Target density: a search across crystals of three elements

I looked for a crystal among 14 crystals of three elements with a density of 9.596 g/cm³, within 0.200 g/cm³, calculating the density for one candidate at a time with r2SCAN in VASP 6.6.1.

The table below gives the known mean atomic mass for every candidate.

| candidate | structure | mean atomic mass (u) |
|---|---|---|
| MnAlCu2 | Heusler | 52 |
| Ga3InAs4 | Pmm2 | 78 |
| PdBiSe | P2_13 | 131 |
| K2Pb3P | R-3m | 122 |
| Ge6SeS5 | P2/m | 56 |
| GaAuTe2 | C2/m | 130 |
| RbCuCl3 | P6_3/mmc | 51 |
| LuAuSi | P-6m2 | 133 |
| MgBe4Au3 | R3 | 81 |
| Hf5SiN8 | F-43m | 74 |
| NaTlTe2 | I-4m2 | 121 |
| GaBi3Br3 | Pm-3m | 134 |
| ScIn2N3 | P-3m1 | 53 |
| TiGeO3 | Amm2 | 34 |

For crystals of three elements, earlier calculations show that the density mostly rises with the mean atomic mass: a higher mean atomic mass usually comes with a higher density. This guided my choice.

The first candidate is LuAuSi, whose density comes out as 11.620 g/cm³. Since the result exceeds the target, the next candidate has a lower mean atomic mass. I took NaTlTe2 (121 u) and obtained 6.233 g/cm³. Linearly, the last two results suggest a mean atomic mass of roughly 128 u. The nearest remaining candidate, GaAuTe2 (130 u), gives 8.903 g/cm³. A linear estimate from the last two points gives a mean atomic mass of about 132 u, so I chose PdBiSe, whose mean atomic mass of 131 u is the nearest among the remaining candidates. This gives 9.533 g/cm³. With this result, the crystal meets the target value 9.596 g/cm³, and no further candidates were needed.